### Candidates from crystals that contain arsenic for a given Debye temperature

Question: which of 13 crystals that contain arsenic has a Debye temperature of 217.94 K, within 10.00 K? The Debye temperature is calculated for one candidate at a time, with PBEsol in VASP 6.6.1.

From previous calculations, the mean nearest-neighbour distance of each candidate is listed below.

\begin{tabular}{lr}
\hline
candidate & mean nearest-neighbour distance (Å) \\
\hline
Al3GaAs3P (R3m) & 2.422 \\
GaAl3As4 (R3m) & 2.457 \\
Al2BSb2As (I-4m2) & 2.406 \\
Sr2AsBr (R-3m) & 3.111 \\
Al4GaAs3P2 (I-4m2) & 2.415 \\
Al3AsP2 (P3m1) & 2.382 \\
WAs (I4\_1md) & 2.546 \\
YAs (rock salt) & 2.876 \\
Mg3BiAs (C2/m) & 2.739 \\
Al4SbAs3 (Cm) & 2.481 \\
MoAs (NiAs type) & 2.540 \\
Sc2AsSe (R-3m) & 2.687 \\
SrPd2As2 (I4/mmm) & 2.690 \\
\hline
\end{tabular}

Among crystals that contain arsenic, a larger mean nearest-neighbour distance mostly goes with a lower Debye temperature, according to earlier results. The choice follows this.

1. Beginning with Al4GaAs3P2 gives 412.52 K.
2. To bring the value down, YAs is chosen (mean nearest-neighbour distance 2.876 Å, larger). Result: 352.48 K.
3. Since the value is too high, a crystal with a larger mean nearest-neighbour distance is chosen next. This is Sr2AsBr, with 3.111 Å, and it gives 217.40 K.

That matches. Search done after three runs.